Al5Cu2Ag2Rh (Cm): finding the shear strain between [001] and [010] that gives the wanted mean nearest-neighbour distance

Our target is a mean nearest-neighbour distance of 2.527 Å for Al5Cu2Ag2Rh (Cm), within 0.001 Å. We vary the shear strain between [001] and [010] and calculate each setting with PBE in VASP 6.6.1. At present the workflow accepts just the settings 0, +1.5, +3 and +4.5 %.

We begin with a run at 0 %, which gives 2.543 Å. At the outermost setting the first run gives a value that is too high. The remaining candidates all lie on one side, and the next run, with +3 %, gives 2.532 Å. A linear estimate from the last two runs puts the target near +4.4 %. We run the nearest available setting, +4.5 %, and get 2.526 Å. That meets the tolerance, and the search for 2.527 Å ends here.